Target: a minimum direct gap of 2.890 eV, within 0.300 eV. Candidates: 15 crystals with the wurtzite structure. Each is calculated in turn with rSCAN in VASP 6.6.1. Earlier calculations give the mean nearest-neighbour distance of each candidate:

```
candidate,mean nearest-neighbour distance (Å)
BN,1.559
GaAs,2.453
LaN,2.440
ZnO,1.972
CdTe,2.843
SiGe,2.401
AlN,1.884
BeO,1.641
AlP,2.365
AlAs,2.455
MgO,1.965
AcN,2.541
BAs,2.066
AlSb,2.674
BP,1.954
```

For crystals with the wurtzite structure, earlier results indicate that the minimum direct gap is mostly smaller where the mean nearest-neighbour distance is larger. The search uses this to decide which candidate to try.

First candidate: GaAs, with 0.894 eV. Too low. Next is a crystal with a smaller mean nearest-neighbour distance, BAs at 2.066 Å. Result: 2.437 eV. A straight line through the last two points meets the target near a mean nearest-neighbour distance of 1.952 Å. Among those left, BP is nearest with 1.954 Å. Its result is 2.927 eV. This crystal meets the target. Done.